Locating a required density among crystals that contain phosphorus

Find, among 8 crystals that contain phosphorus, one with a density of 4.36 g/cm³ within 0.03 g/cm³. Each candidate is calculated in turn with PET-MAD-S 1.6 in UPET 0.3.1.

Known beforehand is the mean atomic mass of every candidate:

| candidate | structure | mean atomic mass (u) |
|---|---|---|
| OsSbP | Pmn2_1 | 114 |
| Al2Ga2As3P | R3m | 56 |
| AlGa2InP4 | Cm | 51 |
| LiInPCl | P-6m2 | 47 |
| Y2GaBP4 | Pm | 48 |
| AlGa4InAs2P4 | Cm | 58 |
| AlGaIn3As2P3 | Cm | 68 |
| In2CuPS2 | I-4m2 | 65 |

Earlier results for crystals that contain phosphorus show mean atomic mass and density mostly rising together: a higher mean atomic mass, a higher density. The next candidate is chosen accordingly. Candidate 1 is In2CuPS2, which gives 4.75 g/cm³. This is too high, so a crystal with a lower mean atomic mass comes next: AlGa4InAs2P4, with a mean atomic mass of 58 u. It gives 4.38 g/cm³. The search ends here: this crystal is the one sought, after two runs.